The task is to find the thickness of a film with (100) faces for which the ionisation energy of YSc2InN4 (I-4m2) equals 3.769 eV, allowing 0.002 eV. Runs are done with PBEsol in the unnamed plane-wave code. Possible settings for the runs: 4.6, 6.9, 9.3 and 11.6 Å only.

Run 1, at 4.6 Å, gives 3.609 eV. A value below the target at the end of the range leaves only one direction open. The run with 6.9 Å comes next and gives 3.763 eV. Moving on in the same direction to 9.3 Å, since the last step fell short, gives 3.765 eV. The change was in the right direction but too small. Continued to 11.6 Å, which gives 3.769 eV. This is close enough to 3.769 eV, so the search ends here, after four runs.